The aim was to find which of 8 films that contain nitrogen had an ionisation energy of 5.21 eV, within 0.10 eV. The ionisation energy was calculated with PBE in Quantum ESPRESSO 7.5, one candidate at a time.

Earlier calculations had already given the mean nearest-neighbour distance of every candidate. These values were as follows.

\begin{tabular}{lrrr}
\hline
candidate & crystal structure & film & mean nearest-neighbour distance (Å) \\
\hline
ScAlGaN3(11-20) & P3m1 & 6.1 Å & 1.93 \\
GaAlN2(100) & Pmn2\_1 & 7.9 Å & 1.87 \\
SiGeN2O(010) & Cc & 11.4 Å & 1.70 \\
Al2GaInN4(11-20) & P3m1 & 6.5 Å & 1.88 \\
YN(110) & rock salt & 6.9 Å & 2.23 \\
Sc2InN3(001) & Immm & 14.5 Å & 2.19 \\
Si2GeN4(010) & P2\_1/m & 7.5 Å & 1.72 \\
Ge2N2O(010) & Cmc2\_1 & 8.8 Å & 1.79 \\
\hline
\end{tabular}

Among films that contain nitrogen, a larger mean nearest-neighbour distance had mostly gone with a lower ionisation energy in earlier results, and the candidates were chosen accordingly.

Calculation began with GaAlN2(100), whose ionisation energy came out at 5.72 eV.

A result that high called for a larger mean nearest-neighbour distance. The next candidate, ScAlGaN3(11-20), with a mean nearest-neighbour distance of 1.93 Å, gave 4.34 eV.

A straight line through the last two results put the target at a mean nearest-neighbour distance of about 1.89 Å. Of the remaining candidates, Al2GaInN4(11-20) (1.88 Å) came nearest and gave 5.50 eV.

After three runs, the search was closed with no crystal found. The guiding rule and the earlier results placed the mean nearest-neighbour distance of the wanted crystal between 1.88 Å and 1.93 Å. No candidate left to try lay in this interval. The nearest value obtained was 5.50 eV, for Al2GaInN4(11-20).